**The effective electron mass of CsPbCl3 (cubic perovskite) as a function of share of Cl replaced by I**

The question taken up next concerns CsPbCl3 (cubic perovskite): which share of Cl replaced by I gives it an effective electron mass of 0.184 mₑ, to within 0.002 mₑ? It is settled by calculations with PBE in FLEUR. Before these calculations, all structures were relaxed with r2SCAN. Calculations are available at 0, 33.3, 66.7 and 100 % and at no other settings.

The search opens with a run at 100 %, which gives 0.171 mₑ.
Too low a value from the first run, made at the end of the available range, leaves only one direction open. The next run therefore uses 33.3 % and gives 0.185 mₑ.
Since this falls within the tolerance, the search is complete.
By interpolation between the runs, a value of exactly 0.184 mₑ lies at about 38.1 %.